Among 14 crystals that contain zinc, the search looks for an elastic constant C44 of 68.9 GPa, allowing 4.0 GPa. Each candidate is calculated separately with PBE in the unnamed code. Earlier calculations give the volume per atom of each candidate:

```
candidate          volume per atom (Å³)
Zn2Cd2SeS3 (P3m1)                23.851
ZnCdSe2 (R3m)                    26.563
ZnPb (CsCl type)                 24.516
MgZnO2 (P-4m2)                   12.247
LaZnSbS (P4/nmm)                 25.680
ZnGaTlO4 (R3m)                   12.748
Mg3ZnIn2 (P-62m)                 22.491
TiZn2Ni2Au (P4mm)                13.881
ZnO (rock salt)                  10.148
Zn2RhRu (Heusler)                13.818
ZnBe3O4 (I-42m)                   8.144
YZn (CsCl type)                  22.941
ZnCdO2 (R3m)                     14.470
K4ZnSbAs (R3m)                   40.679
```

Among crystals that contain zinc, a larger volume per atom has mostly gone with a lower elastic constant C44 in earlier results. The search uses this as a guide.

The first candidate is ZnBe3O4. Its elastic constant C44 comes out as 143.5 GPa.

Above target, so the next candidate is YZn, with a larger volume per atom of 22.941 Å³. It gives 43.3 GPa.

A straight line through the two latest results gives a volume per atom of about 19.161 Å³. Mg3ZnIn2 comes nearest with 22.491 Å³, and its result is 7.2 GPa.

Mg3ZnIn2 moved the value away from the target. The volume per atom is therefore not the only factor, and the search continues. Since the value is below the target, the search moves to a smaller volume per atom. ZnO, at 10.148 Å³, yields 82.8 GPa.

The last two results define a straight line that reaches the target at a volume per atom of about 12.417 Å³. The next candidate, MgZnO2 (12.247 Å³), gives 70.5 GPa.

This crystal is the one sought, and the search stops after five runs.